The question is at which biaxial strain in the (0001) plane the mean nearest-neighbour distance of Mo2TeS3 (P-6m2) reaches 2.497 Å, within 0.001 Å. Calculations with PBE+D3(BJ) in VASP answer it. No settings other than -2, -1, 0, +1 and +2 % were accessible to the calculations.

The first run, at 0 %, gives 2.484 Å. The value so far is too low. Since stretching a crystal usually moves its atoms apart, the next setting is +1 %, which gives 2.490 Å. A straight line through the last two runs reaches the target at about +2.2 %. The nearest available setting, +2 %, gives 2.497 Å. The result meets the target of 2.497 Å within the tolerance, so the search stops here.